### Which of the films with (11-20) faces has the ionisation energy I need

The question is which of 12 films with (11-20) faces has an ionisation energy of 4.800 eV, within 0.050 eV. I calculated candidates one at a time using PBE in Quantum ESPRESSO. All structures come from an earlier relaxation with PBEsol.

I collected the band gap of the candidates from earlier calculations in this table:

```
candidate	crystal structure	film	band gap (eV)
CaPbTe2(11-20)	R-3m	9.0 Å	1.425
In2SbP(11-20)	R3m	8.8 Å	0.938
Ga3SbAsP(11-20)	P3m1	8.1 Å	0.866
CsK3Tl2Br6(11-20)	–	7 Å, Tl at the surface	3.409
Al2SbAs(11-20)	R3m	8.4 Å	0.847
Al4InP5(11-20)	R3m	7.8 Å	1.368
YAlO3(11-20)	–	8 Å, O at the surface	4.029
TlSbPBr(11-20)	R3m	7.9 Å	1.127
MgZnTe2(11-20)	P3m1	8.8 Å	2.299
CaPbTeSe(11-20)	–	9 Å, Se at the surface	1.489
MgO(11-20)	P6_3/mmc	10.5 Å	3.092
BiSb(11-20)	R3m	13.3 Å	0.208
```

For films with (11-20) faces, earlier results point to a pattern: a larger band gap usually comes with a higher ionisation energy. That is what I went by here. First candidate: BiSb(11-20), with 4.389 eV. Too low. I moved to In2SbP(11-20), whose band gap is larger at 0.938 eV, and got 4.828 eV. This crystal fits the target within the tolerance, and I stopped the search after two runs.